Finding the crystal among crystals that contain hafnium with the wanted maximum zone-centre phonon frequency without LO shift

Among 15 crystals that contain hafnium, we are looking for a maximum zone-centre phonon frequency without LO shift of 764 cm⁻¹, within 40 cm⁻¹, calculating one candidate after another with PBE in the unnamed plane-wave code.

The mean atomic mass is already known for every candidate and is listed below.

```
candidate          structure  mean atomic mass (u)
BaSrHfSnO6              Pmmm                  61.8
CaHfO3      cubic perovskite                  53.3
HfCd2O4                 Pbam                  66.8
KHf2AlO6               Fm-3m                  51.9
HfSO5                   Pnma                  41.5
HfO2                P4_2/nmc                  70.2
HfTi2Pb3O9              P4mm                  69.3
Hf3CN2                I4/mmm                  95.9
HfSn3S8                 R-3m                  65.9
HfSi2Ge3                  Cm                  75.4
Zr2HfTiSe8             P-4m2                  86.7
MgHfSi2O7                 C2                  33.7
Sr2HfPbO6              Fm-3m                  65.7
Hf2Pd           antifluorite                 154.5
HfSi2O6                 C222                  36.7
```

For crystals that contain hafnium, past results suggest that a lower maximum zone-centre phonon frequency without LO shift usually comes with a higher mean atomic mass. We pick candidates with that in mind.

1. Starting with KHf2AlO6, we get a maximum zone-centre phonon frequency without LO shift of 849 cm⁻¹.
2. The result is above the target, so the next pick has a higher mean atomic mass. That is BaSrHfSnO6, with 61.8 u, and it gives 755 cm⁻¹.

So this is the crystal we were looking for, and the search ends after two runs.